## A search among crystals of space group P3m1 that contain arsenic for a chosen density

I sought, among 10 crystals of space group P3m1 that contain arsenic, a crystal with a density of 4.5 g/cm³ within 0.1 g/cm³. The density was computed with PET-OMAD-S in UPET, one candidate at a time. For each candidate the mean atomic mass is already known. It is listed in the following table.

<table>
<tr><th>candidate</th><th>mean atomic mass (u)</th></tr>
<tr><td>Li2AlGa2As</td><td>42.5</td></tr>
<tr><td>B3AsP2</td><td>28.2</td></tr>
<tr><td>MgSiAs2</td><td>50.6</td></tr>
<tr><td>MgSnAs2</td><td>73.2</td></tr>
<tr><td>GaIn3As4</td><td>89.2</td></tr>
<tr><td>Li2Ga2InAs</td><td>57.2</td></tr>
<tr><td>Ga6SbAs2P3</td><td>65.2</td></tr>
<tr><td>Ga3InAsN3</td><td>55.1</td></tr>
<tr><td>AlGa2AsP2</td><td>50.5</td></tr>
<tr><td>ScGa2B3As6</td><td>55.5</td></tr>
</table>

Earlier results for crystals of space group P3m1 that contain arsenic show that those with a higher mean atomic mass mostly have a higher density. I use this to guide the choice of the next candidate.

1. A first calculation, for B3AsP2, gives 3.8 g/cm³.
2. Since the value falls short of the target, the next candidate should have a higher mean atomic mass. I chose Li2AlGa2As (42.5 u) and obtained 4.0 g/cm³.
3. A linear estimate from the last two results places the target near a mean atomic mass of 78.2 u. The closest remaining candidate is MgSnAs2 (73.2 u), which gives 4.4 g/cm³.

I stop here, since this crystal meets the target of 4.5 g/cm³.